We search 9 sulfur-doped crystals that contain bromine for one with a maximum gap near the Fermi level of 3.4 eV to within 0.1 eV. Candidates are calculated one after another using PBEsol in GPAW 26.7.0. Earlier calculations provide the distance to the site's neighbours for every candidate. These values are collected below.

| candidate | crystal structure | defect | mean distance to neighbours (Å) |
|---|---|---|---|
| Cs2BrCl | P4/mmm | S-doped, +1.2% biaxial strain in the (001) plane, cell of 32 atoms | 3.8677 |
| Ge4P2BrCl | – | S-doped, sheet, cell of 32 atoms | 2.3198 |
| CdIBr | – | S-doped, sheet, cell of 36 atoms | 2.4945 |
| Li2BrCl | Imma | S-doped, cell of 32 atoms | 2.6069 |
| CsRbIBr | P4/mmm | S-doped, cell of 32 atoms | 3.5991 |
| Cs2IBr | I4/mmm | S-doped, −0.8% biaxial strain in the (001) plane, cell of 32 atoms | 3.7735 |
| Rb2IBr | P4/mmm | S-doped, cell of 32 atoms | 3.3967 |
| Sr2H2BrCl | P4mm | S-doped, cell of 24 atoms | 3.2907 |
| CsBrF4 | Immm | S-doped, cell of 24 atoms | 1.7881 |

Among sulfur-doped crystals that contain bromine, a larger distance to the site's neighbours has mostly gone together with a larger maximum gap near the Fermi level in earlier results, and the choice of candidates is guided by this. The first candidate is S-doped CdIBr, with a maximum gap near the Fermi level of 2.6 eV. Because this is too low, the search moves to S-doped Sr2H2BrCl, a crystal with a larger distance to the site's neighbours of 3.2907 Å. Its result is 2.7 eV. With the result below the target, we continue with S-doped Cs2IBr, whose distance to the site's neighbours is larger at 3.7735 Å. It gives 3.4 eV. With this result, the crystal sought has been found, after three runs in total.